Among 9 films with (010) faces, we look for an ionisation energy of 3.7 eV, within 0.2 eV. One candidate at a time, HSEsol calculations in VASP give the ionisation energy. All structures come from a prior relaxation with HSE06.

Previous calculations supply the band gap for all candidates. We list them here.

| candidate | crystal structure | film | band gap (eV) |
|---|---|---|---|
| Sr2MgSb2(010) | Cmc2_1 | 8.8 Å | 1.33 |
| Ga2O3(010) | Pbcn | 10.0 Å | 2.64 |
| KTlO(010) | C2/m | 5.4 Å | 1.50 |
| Al4Sb2AsP(010) | Cm | 8.3 Å | 1.53 |
| NbAlO4(010) | P2_12_12 | 9.9 Å | 3.90 |
| Mg6Se5S(010) | C2/m | 11.5 Å | 2.10 |
| InAlN2(010) | Pna2_1 | 16.6 Å | 2.51 |
| CaAl2O4(010) | P2_1/m | 7.5 Å | 5.37 |
| Al4GaAsP4(010) | Cm | 7.8 Å | 1.95 |

Among films with (010) faces, a larger band gap mostly goes with a higher ionisation energy, according to earlier results. This guides which candidate we try.

The first candidate is Ga2O3(010), and its ionisation energy comes out as 7.8 eV. Too high, so we pick KTlO(010), with a smaller band gap of 1.50 eV, and get 3.7 eV. So this crystal is the one we look for, found after two runs.